# Search over biaxial strain in the (001) plane for a wanted mean nearest-neighbour distance of LuIO (P4/nmm)

The biaxial strain in the (001) plane at which the mean nearest-neighbour distance of LuIO (P4/nmm) reaches 2.565 Å, within 0.002 Å, was determined by calculations with PBE+D3(BJ) in VASP. Only -2, -1, 0, +1 and +2 % are available as settings for these runs.

A first run was made at 0 % and gave 2.577 Å.

Because the result so far was too high and stretching a crystal usually moves its atoms apart, -2 % was chosen next. It gave 2.553 Å.

A straight line through the last two results gives about -1.0 % for the target. The nearest available setting is -1 %, which gave 2.565 Å.

This agrees with the target of 2.565 Å within the tolerance. In total, three runs were made.